We search 9 films that contain tellurium for an electron affinity of 2.88 eV. The tolerance is 0.03 eV. Candidates are calculated one after the other with PBE0@PBE in GPAW 26.7.0. The structures come from an earlier relaxation with PBE.

For each candidate, the band gap is known from earlier calculations. The values are as follows.

```
candidate,crystal structure,film,band gap (eV)
ZnCd3Te2Se2(11-20),P3m1,11.1 Å,2.584
ZnCd2Te2S(010),Cm,6.6 Å,3.128
Ge2PbTe3(11-20),–,"13 Å, Pb at the surface",1.471
Zn3TeSeS(11-20),P3m1,6.1 Å,3.518
BeCdTeSe(11-20),P3m1,12.5 Å,2.985
Ga4TeSe5(010),–,"12 Å, Te at the surface",2.690
HfGeTe4(110),Cmc2_1,11.5 Å,1.576
Ba4In2Te2S5(100),P4/mbm,4.2 Å,3.243
MgZnCd2Te4(010),Cm,6.9 Å,3.089
```

Among films that contain tellurium, those with a larger band gap mostly have a smaller electron affinity, according to earlier results. The search uses this trend.

For Ba4In2Te2S5(100), the first candidate, the electron affinity is 2.29 eV. Since this is too low, a crystal with a smaller band gap is taken next: ZnCd3Te2Se2(11-20), with a band gap of 2.584 eV, which gives 3.64 eV. Linear estimate: a band gap of about 2.955 eV. Nearest remaining candidate: BeCdTeSe(11-20), at 2.985 eV. Result: 3.35 eV. Too high, so a crystal with a larger band gap is tried: ZnCd2Te2S(010), at 3.128 eV, which gives 3.30 eV. The search ended without a match. The results so far and the search rule place the wanted band gap between 3.128 eV and 3.243 eV. No untried candidate falls in that range. The closest result was that of ZnCd2Te2S(010), at 3.30 eV.